**Screening crystals that contain rhenium for a wanted linear thermal expansion coefficient at 300 K**

Target: a linear thermal expansion coefficient at 300 K of 3.72 ×10⁻⁶/K, within 0.09 ×10⁻⁶/K, for one of 9 crystals that contain rhenium. Calculations are done one at a time with PBEsol in VASP.

Listed here: shear modulus for every candidate, taken from earlier calculations.

<table>
<tr><th>candidate</th><th>structure</th><th>shear modulus (GPa)</th></tr>
<tr><td>Ti4FeRe3</td><td>Im-3m</td><td>99</td></tr>
<tr><td>ReB2</td><td>P6_3/mmc</td><td>286</td></tr>
<tr><td>Ti2FeRe</td><td>P4/mmm</td><td>101</td></tr>
<tr><td>OsRe</td><td>Pmma</td><td>253</td></tr>
<tr><td>NaReO4</td><td>I4_1/a</td><td>13</td></tr>
<tr><td>ReTeS</td><td>F-43m</td><td>46</td></tr>
<tr><td>Ti4Fe3Re</td><td>Im-3m</td><td>105</td></tr>
<tr><td>PtRe</td><td>Pmma</td><td>149</td></tr>
<tr><td>ReSi</td><td>P2_13</td><td>105</td></tr>
</table>

Among crystals that contain rhenium, a higher shear modulus mostly goes with a smaller linear thermal expansion coefficient at 300 K, according to earlier results. The choice follows this.

First candidate: ReSi, with a linear thermal expansion coefficient at 300 K of 6.09 ×10⁻⁶/K.

To bring the value down, OsRe is chosen (shear modulus 253 GPa, higher). Result: 4.83 ×10⁻⁶/K.

Since the value is too high, a crystal with a higher shear modulus is chosen next. This is ReB2, with 286 GPa, and it gives 3.69 ×10⁻⁶/K.

Match found. The search ends with this crystal.